# Adjusting biaxial strain in the (0001) plane to reach a target minimum direct gap in SnC (P6_3mc)

At which biaxial strain in the (0001) plane does SnC (P6_3mc) have a minimum direct gap of 1.332 eV, to within 0.040 eV? Calculations with HSE06 in VASP 6.6.1 are used to answer this. The crystal structures used here had been relaxed beforehand with PBEsol. The available settings are 0, +1.2, +2.4 and +3.6 %, and runs at settings in between are not possible.

The first run, at 0 %, gives 1.776 eV. Starting from an end setting gave a result that is too high. The search therefore proceeds in the one direction left open, to +1.2 %, where the result is 1.645 eV.

A straight line through the last two runs reaches the target at about +4.1 %. The nearest available setting is +3.6 %, which gives 1.259 eV. Next, +2.4 % is chosen because it lies between +1.2 % and +3.6 %, whose results enclose the target. It gives 1.453 eV. At this point the search stops with no setting inside the tolerance. For the neighbours +2.4 % and +3.6 % the results enclose 1.332 eV, and the nearer one is +3.6 %, with 1.259 eV. Drawing a straight line between the two results gives about +3.1 % for the target.

Below, the runs described in this report are given in the order in which they were performed.

```
strain (%)  minimum direct gap (eV)
0                             1.776
1.2                           1.645
3.6                           1.259
2.4                           1.453
```